Task: find the biaxial strain in the (001) plane at which the density of Ti3NbO8 (C2/m) reached 4.828 g/cm³, within 0.006 g/cm³. Calculations were run with PBEsol in VASP. We could run the calculations at -3, -2, -1 and 0 %, and at no other settings.

A first calculation at 0 % gave 4.709 g/cm³. The value so far was too low. Since stretching a crystal usually lowers its density, the next run used −1 %, on the side this pointed to, and gave 4.744 g/cm³.

A straight line through the last two runs reached the target at about −3.4 %. The nearest available setting was −3 %, which gave 4.829 g/cm³. The search ended here, since the result was inside the tolerance. Total: three runs.